A crystal with a target effective electron mass among crystals with the zinc-blende structure

Here 10 crystals with the zinc-blende structure are screened for an effective electron mass of 0.293 mₑ, within 0.010 mₑ. The effective electron mass of each candidate is computed separately with TPSS in VASP 6.6.1. Earlier calculations provide the minimum direct gap of the candidates. The following table summarises them.

| candidate | minimum direct gap (eV) |
|---|---|
| ZnSe | 1.46 |
| CdSe | 0.71 |
| AlN | 4.11 |
| GaN | 1.55 |
| AlP | 3.49 |
| CdS | 1.24 |
| AlAs | 2.17 |
| InP | 0.59 |
| GaAs | 0.43 |
| BN | 9.21 |

Within crystals with the zinc-blende structure, earlier results show a trend. Those whose minimum direct gap is larger mostly have an effective electron mass that is larger. This trend guides which candidate is taken next.

1. The first calculation is for BN. It yields an effective electron mass of 0.375 mₑ.
2. The result is above the target. The next candidate, AlN, has a smaller minimum direct gap of 4.11 eV and gives 0.365 mₑ.
3. Since the result is too high, AlAs is chosen next for its smaller minimum direct gap of 2.17 eV. It yields 0.312 mₑ.
4. Line through the last two results: minimum direct gap ≈ 1.47 eV. Nearest candidate left is ZnSe at 1.46 eV. It gives 0.106 mₑ.
5. A straight line through the last two results puts the target at a minimum direct gap of about 2.10 eV. Of the crystals left, GaN comes nearest (1.55 eV) and gives 0.138 mₑ.

The five runs did not yield a crystal that meets the target of 0.293 mₑ. On the basis of the results and the search rule, such a crystal would have a minimum direct gap between 1.55 eV and 2.17 eV. There is no remaining candidate in that range. The closest value obtained was 0.312 mₑ, for AlAs.